For Al2BAsN4 (Pm), the aim is a mean nearest-neighbour distance of 1.772 Å, within 0.001 Å, by adjusting the biaxial strain in the (001) plane. Each run is calculated with PBE in VASP 6.6.1. Calculations are available only at -0.75, 0, +0.75 and +1.5 %.

Starting at +0.75 %, the result is 1.769 Å. The value so far is too low. Since stretching a crystal usually moves its atoms apart, the next setting is +1.5 %, which gives 1.772 Å. This is close enough to the target, and two runs suffice.